Take WSeS (single layer). Which biaxial strain in its plane gives it a maximum zone-centre phonon frequency without LO shift of 398.12 cm⁻¹, to within 0.80 cm⁻¹? We'll find out by running PBE in SIESTA 5.4.2. Runs are possible at -2, -1, 0, +1 and +2 %. That's the full list.

At -1 %, the result is 407.11 cm⁻¹. That's our starting point. The value is too high. To see which way it moves, we need a second run. At 0 % it's 403.08 cm⁻¹. A linear estimate from the last two runs says about +1.2 %. Closest available is +1 %. It gives 398.48 cm⁻¹. That is within the tolerance. We stop here.